Which pressure gives LuNiSb (half-Heusler) a mean nearest-neighbour distance of 2.6788 Å, within 0.0030 Å? Calculations with r2SCAN in GPAW settle this. The workflow accepts only 0, 2, 4 and 8 GPa as settings, so the answer has to come from this list.

We start at 8 GPa and get 2.6362 Å. With the value too low, we turn to 4 GPa, because pressure usually brings the atoms closer together. This run gives 2.6629 Å. From the last two runs, a linear estimate gives about 1.6 GPa. The nearest setting we can use is 2 GPa, and it gives 2.6777 Å. The result falls within the tolerance, and we stop after three runs.

The table below lists every run described above, in the order we made them.

\begin{tabular}{lr}
\hline
pressure (GPa) & mean nearest-neighbour distance (Å) \\
\hline
8 & 2.6362 \\
4 & 2.6629 \\
2 & 2.6777 \\
\hline
\end{tabular}